Which of 8 crystals that contain boron has a minimum direct gap of 0.903 eV, within 0.200 eV? We answer this by calculating one candidate at a time with r2SCAN+rVV10 in VASP 6.6.1. We begin from values obtained in earlier calculations. The volume per atom of each candidate is shown below.

| candidate | structure | volume per atom (Å³) |
|---|---|---|
| B2O3 | R-3c | 9.6 |
| Y2InBN4 | Cm | 17.4 |
| Al5BN6 | R3 | 9.5 |
| InBP2 | P-4m2 | 17.7 |
| Y2AlBN4 | Cm | 13.1 |
| GaBP2 | P-4m2 | 15.6 |
| InBAsN | Amm2 | 19.4 |
| AlBP2 | P-4m2 | 15.8 |

To guide the choice, we rely on a trend seen in earlier results for crystals that contain boron: where the volume per atom is larger, the minimum direct gap is mostly smaller.

The first calculation, for B2O3, gives 5.772 eV. The value exceeds the target. A candidate with a larger volume per atom is InBP2 (17.7 Å³), and its result is 0.666 eV. A straight line through the two latest points gives a volume per atom of about 17.3 Å³. The nearest candidate left is Y2InBN4 (17.4 Å³), which gives 0.490 eV. The result for Y2InBN4 moved away from the target, against the rule of thumb. So the volume per atom is not all that counts. We continue the search. We are below the target and go to a smaller volume per atom: the calculation for AlBP2, with a volume per atom of 15.8 Å³, yields 1.002 eV. The search is complete: this is the crystal we were after, found after four runs.